Selection of a crystal by density from crystals that contain lithium

Which of 10 crystals that contain lithium has a density of 6.541 g/cm³, within 0.200 g/cm³, is determined with r2SCAN in VASP, the density being calculated for one candidate at a time. For every candidate, the mean atomic mass is already available, as listed below.

| candidate | structure | mean atomic mass (u) |
|---|---|---|
| Li3GaMo2As2O14 | P-1 | 29.83 |
| Li7BiO6 | R3 | 25.25 |
| LiZn2Pt | Heusler | 83.20 |
| LiAg2Ge | Heusler | 73.83 |
| LiLu2Pt | Heusler | 137.99 |
| Li2CrO4 | Cmcm | 18.55 |
| NaLiSn4As4 | P2/m | 80.45 |
| Li2TlSb | Heusler | 85.00 |
| LiNbO3 | cubic perovskite | 29.57 |
| LiSn2BiO6 | R3 | 54.93 |

Earlier results for crystals that contain lithium indicate that a higher mean atomic mass mostly comes with a higher density, and the candidates are chosen with this in mind. A density of 5.362 g/cm³ is obtained for the first candidate, NaLiSn4As4. As the value is too low, Li2TlSb is calculated next, its mean atomic mass being higher at 85.00 u. The result is 6.487 g/cm³. The target value of 6.541 g/cm³ is reached with this crystal, after two runs in total.